Screening of crystals that contain bismuth for a specified elastic constant C12

Which of 12 crystals that contain bismuth comes to an elastic constant C12 of 91.17 GPa, within 2.00 GPa, was determined through successive PET-OMat-S calculations in UPET 0.3.1, one candidate per run. For each candidate, the volume per atom had already been calculated. These values are as follows.

| candidate | volume per atom (Å³) |
|---|---|
| SrHfBiSb5 (P4/mmm) | 28.0 |
| GaCu6Bi (P-6m2) | 14.5 |
| Ga2In2BiAs3 (P3m1) | 29.0 |
| LaNdBi2 (R-3m) | 35.8 |
| Cs2NaBiF6 (Fm-3m) | 20.3 |
| Cu2AuBi3 (P-3m1) | 23.4 |
| Sn5Bi (R-3m) | 31.7 |
| ScBBi2O6 (R3) | 14.4 |
| Cd2BiCl (R-3m) | 29.4 |
| Pd2RuBi3 (R-3c) | 22.4 |
| Ga4In4Bi3SbAs4 (R3m) | 31.1 |
| AlGaBiSb (P3m1) | 31.9 |

Among crystals that contain bismuth, a larger volume per atom has in earlier results mostly gone with a lower elastic constant C12, which served as a guide in choosing the next candidate.

The first candidate is Cu2AuBi3, whose elastic constant C12 comes out as 63.76 GPa.

The value being too low, the search turns to GaCu6Bi, which has a smaller volume per atom (14.5 Å³). Its calculated value is 79.48 GPa.

Too low a value calls for a smaller volume per atom, so ScBBi2O6, with 14.4 Å³, follows and gives 90.19 GPa.

Its result meets the target of 91.17 GPa within the tolerance, which identifies it as the crystal sought.